Finding the biaxial strain in the (0001) plane that gives AlN (wurtzite) a target band gap

At which biaxial strain in the (0001) plane does the band gap of AlN (wurtzite) come to 5.67 eV, within 0.02 eV? We answer this with calculations using mBJ in VASP 6.6.1. The structures come from a prior relaxation with LDA. We restrict the calculations to the settings -2.4, -1.6, -0.8 and 0 %, since the setup admits no others.

Starting at 0 %, we find 5.51 eV. The first run uses the outermost setting and returns a value that is too low, so every remaining candidate lies on one side of it. The next run uses -1.6 % and gives 5.84 eV. Drawing a straight line through the last two results, we expect the target at about -0.78 %. The run at -0.8 %, the nearest setting, yields 5.68 eV. That meets the tolerance, so no further run is needed.